At which share of Mg replaced by Zn does the density of MgO (Pm-3n) come to 4.4 g/cm³, within 0.1 g/cm³? We answer this with PBE runs in VASP. We can run the calculations only at 0, 16.7, 66.7, 83.3 and 100 %.

We begin with 0 %, which yields 2.3 g/cm³. The first run uses a setting at the edge of the range and falls short. With settings left on one side only, the search moves to 66.7 %, which yields 3.7 g/cm³. Still short of the target after a step in the right direction. A run further on, at 83.3 %, gives 4.1 g/cm³. We fit a straight line to the last two runs, which hits the target near 96 %. The run at 100 %, closest to that, gives 4.4 g/cm³. That lies close enough to 4.4 g/cm³, and the search ends after four runs.